# Which pressure brings the change in volume per atom of PrBi2IO4 (P4/mmm) to a set value

For PrBi2IO4 (P4/mmm), the change in volume per atom is to be brought to -9.7 %, within 0.5 %, by choosing the pressure. Calculations with PBEsol in the unnamed code at different settings settle the question. Calculations are available only at 4, 8, 12 and 16 GPa, so the answer has to be chosen from among these settings.

Starting at 12 GPa, the result is -12.6 %.

The result falls short of the target, and one run cannot tell us which way to go. A second run at 16 GPa gives -15.1 %.

On a straight line through the last two points, the target lies at about 7.4 GPa. The closest setting we can use is 8 GPa, and there the result is -9.5 %.

This meets the target of -9.7 % within the tolerance, which ends the search.

The following table gathers the runs from the steps above, kept in the sequence in which they were made.

| pressure (GPa) | change in volume (%) |
|---|---|
| 12 | -12.6 |
| 16 | -15.1 |
| 8 | -9.5 |